**Searching crystals of space group Imm2 that contain nitrogen for a set band gap**

Which of 8 crystals of space group Imm2 that contain nitrogen had a band gap of 0.784 eV, within 0.040 eV? We calculated one candidate after another with PBE in CP2K. The geometries used here came from an earlier relaxation with PBEsol. The table gives the mean atomic mass of each candidate, known in advance.

```json
[
  {"candidate": "Si2Ge3SnN8", "mean atomic mass (u)": 36},
  {"candidate": "Sc2AlGaN4", "mean atomic mass (u)": 30},
  {"candidate": "Al2In3N5", "mean atomic mass (u)": 47},
  {"candidate": "YScGaN3", "mean atomic mass (u)": 41},
  {"candidate": "YScGa2SbN5", "mean atomic mass (u)": 47},
  {"candidate": "AlGa4In2N7", "mean atomic mass (u)": 45},
  {"candidate": "Cs2NF", "mean atomic mass (u)": 75},
  {"candidate": "HfTiRuN3", "mean atomic mass (u)": 62}
]
```

The choice was guided by earlier results for crystals of space group Imm2 that contain nitrogen: a higher mean atomic mass mostly went with a smaller band gap.

1. We started with YScGa2SbN5, which gave 0.000 eV.
2. To bring the value up, we picked Sc2AlGaN4, with a lower mean atomic mass of 30 u, and obtained 0.770 eV.

With this result the crystal was identified, and the search was complete.